The task is to determine the biaxial strain in the (001) plane that brings the mean nearest-neighbour distance of Ta3Nb3Si4 (Amm2) to 2.5541 Å ± 0.0010 Å, by calculations with PBE in GPAW. Results can be obtained at -1.6, -0.8, 0, +0.8 and +1.6 %, but not at intermediate settings.

The search begins at 0 %, which gives 2.5491 Å. The current result is too low, and stretching a crystal usually moves its atoms apart. This points to +0.8 % as the next setting. The run there gives 2.5536 Å. At +0.8 %, with 2.5536 Å, the target of 2.5541 Å is met after two runs.